The aim is to find the strain along [100] under uniaxial stress at which TiTaMo6 (P4/mmm) has a mean nearest-neighbour distance of 2.7390 Å to within 0.0020 Å. Each run is a SevenNet-l3i5 calculation in SevenNet. Calculations are available only at 0, +1, +2 and +3 %.

At 0 %, the first calculation yields 2.7517 Å.

Since the first run, at the extreme setting, came out too high, the search can only move in one direction. +1 % comes next and gives 2.7400 Å.

This meets the target within the tolerance, which ends the search.